**Setting the mean nearest-neighbour distance of Ti2SnC (P6_3/mmc) by varying the strain along [0001] under uniaxial stress**

At what strain along [0001] under uniaxial stress does the mean nearest-neighbour distance of Ti2SnC (P6_3/mmc) reach 2.3605 Å, to within 0.0010 Å? We answer this with PET-OMat-S calculations in UPET. Calculations are available only at -2, -1, 0, +1 and +2 %, so the answer has to be one of these settings.

At −2 %, the starting point, the result is 2.3396 Å. Because stretching a crystal usually moves its atoms apart and the current value is too low, the search moves to 0 %. The result there is 2.3497 Å. The linear estimate from the last two runs is about +2.1 %. The nearest setting we can use is +2 %, giving 2.3598 Å. This lies within the tolerance, so 2.3605 Å counts as reached after three runs in total.